Which of 8 crystals of space group P4/nmm that contain iodine has a minimum direct gap of 1.02 eV, within 0.08 eV? To answer this, the minimum direct gap is calculated for one candidate at a time with LDA in FLEUR MaX-R8.1. Before these calculations, all structures had been relaxed using PBE+D3(BJ). For all candidates, the mean atomic mass is known already, as listed here.

| candidate | mean atomic mass (u) |
|---|---|
| LaIO | 93.9 |
| YIO | 77.3 |
| CuI | 95.2 |
| AgI | 117.4 |
| SrIF | 77.8 |
| BiIO | 117.3 |
| LuIO | 106.0 |
| SrHI | 71.8 |

Among crystals of space group P4/nmm that contain iodine, a higher mean atomic mass has mostly gone with a smaller minimum direct gap in earlier results. The choice of candidate follows this. Calculation begins with CuI, which gives 1.34 eV. Since the result exceeds the target, the next candidate is LuIO, with a higher mean atomic mass of 106.0 u. Its result is 3.25 eV. Contrary to the rule of thumb, LuIO gives a value further from the target, which shows that the mean atomic mass is not the only factor. Further candidates are calculated. A higher mean atomic mass is needed after this high result, and AgI, at 117.4 u, is calculated next, giving 1.00 eV. Since its value falls within the tolerance, this crystal is the one sought.